# Adjusting the pressure to set the density of HfTi2Pb3O9 (Cmmm)

We sought the pressure at which HfTi2Pb3O9 (Cmmm) had a density of 8.523 g/cm³, within 0.020 g/cm³, and answered the question with BLYP in SIESTA. Only the settings 0, 2, 4, 6 and 8 GPa were open to calculation.

A first run was made at 0 GPa. It gave 8.424 g/cm³. So far the result had been too low. It is known that pressure raises the density. The search therefore moved to 4 GPa, and this gave 8.641 g/cm³. A straight line through the two most recent runs met the target at roughly 1.8 GPa. Since 2 GPa was the nearest available setting, it was taken next. It gave 8.537 g/cm³. This lay within the tolerance of the target, and the search ended there after three runs.